For Li3PS4 (I-42m), the share of S replaced by Se is varied until the calculated band gap equals 3.27 eV within 0.07 eV. All runs use HSE06 in VASP. The crystal structures used here had previously been relaxed with LDA. Calculations are available only at the following settings: 0, 25, 50, 75 and 100 %.

The starting point is 25 %. The result there is 3.67 eV.

The value is too high, and one run alone does not indicate the direction of change. A second run at 75 % gives 3.08 eV.

A straight line through the last two runs reaches the target at about 59 %. The nearest available setting is 50 %, which gives 3.41 eV.

The neighbouring settings 50 % and 75 % give results on either side of 3.27 eV, and both miss the tolerance. The best available setting is therefore 50 %, with 3.41 eV. On a straight line between the two results, the target corresponds to about 61 %.